Screening crystals of space group R3m for a target band gap

I search 12 crystals of space group R3m for a band gap of 4.40 eV, within 0.20 eV, calculating each candidate in turn with PBE in CP2K. Before these calculations, I relaxed the crystal structures with LDA.

The mean atomic mass of all candidates is known beforehand. It is given in the following table.

```json
[
  {"candidate": "Al2AsP", "mean atomic mass (u)": 40.0},
  {"candidate": "ZnAlGaO4", "mean atomic mass (u)": 32.3},
  {"candidate": "In2AsP", "mean atomic mass (u)": 83.9},
  {"candidate": "NaCNO", "mean atomic mass (u)": 16.3},
  {"candidate": "TiSi3O8", "mean atomic mass (u)": 21.7},
  {"candidate": "Au3Pt4", "mean atomic mass (u)": 195.9},
  {"candidate": "CrCuSe2", "mean atomic mass (u)": 68.4},
  {"candidate": "ZnS", "mean atomic mass (u)": 48.7},
  {"candidate": "Ga2AsP", "mean atomic mass (u)": 61.3},
  {"candidate": "MgZn4S5", "mean atomic mass (u)": 44.6},
  {"candidate": "Al2Ga3As2P3", "mean atomic mass (u)": 50.6},
  {"candidate": "Sc3GaInN5", "mean atomic mass (u)": 38.9}
]
```

The choice follows what earlier results show for crystals of space group R3m, namely that the band gap tends to fall as the mean atomic mass rises. The search begins with Sc3GaInN5. Its band gap is 1.11 eV. Below the target. A crystal with a lower mean atomic mass comes next, NaCNO with 16.3 u, giving 4.73 eV. From the last two results, a linear estimate puts the target at a mean atomic mass of about 18.4 u. Among the remaining crystals, TiSi3O8 is closest with 21.7 u. It gives 4.31 eV. The result lies within the tolerance, so this crystal is the one sought.